To find out which share of As replaced by P gives AlAs (zinc blende) a lattice parameter a of 5.62 Å, within 0.01 Å, we carry out a series of PBEsol calculations in VASP. Calculations are available only at the following settings: 0, 25, 50, 75 and 100 %.

Starting at 100 %, the result is 5.47 Å. The opening run was placed at the edge of the range of settings. Its result fell short of the target, which leaves only the settings on one side to explore. Moving to 75 % gives 5.52 Å.

From a linear estimate based on the last two runs, the target should be reached near 25 %. The closest setting we can use is 25 %, and it yields 5.63 Å. The result lies within the tolerance of the target value, so no further runs are needed.